For WS2 (P6_3/mmc), we look for the biaxial strain in the (0001) plane at which the maximum zone-centre phonon frequency without LO shift equals 434.9 cm⁻¹ within a tolerance of 1.0 cm⁻¹. The answer is found by running r2SCAN+rVV10 calculations in the unnamed plane-wave code at several settings. Calculations in this data set can be run only at -1.5, 0, +1.5 and +3 %, and no intermediate settings are available.

A first calculation at 0 % returns 442.4 cm⁻¹. This is too high, and a single run does not show which way to move, so a second run is made at +1.5 %, which gives 434.7 cm⁻¹. With this the search was complete, since the result is within the tolerance. An interpolation between the runs places the setting for exactly 434.9 cm⁻¹ at about +1.46 %.